Finding the biaxial strain in the (100) plane that gives Co6Pd (C2/m) the wanted volume per atom

Which biaxial strain in the (100) plane gives Co6Pd (C2/m) a volume per atom of 11.646 Å³, within 0.020 Å³? Calculations with MEAM in LAMMPS 22 Jul 2025 settle this. We can run the calculations only at -3, -2, -1 and 0 %.

Our first run uses 0 % and returns 11.760 Å³. With the value too high, we turn to −1 %, because stretching a crystal usually gives it more volume. This run gives 11.638 Å³. With this result inside the tolerance, the search is complete.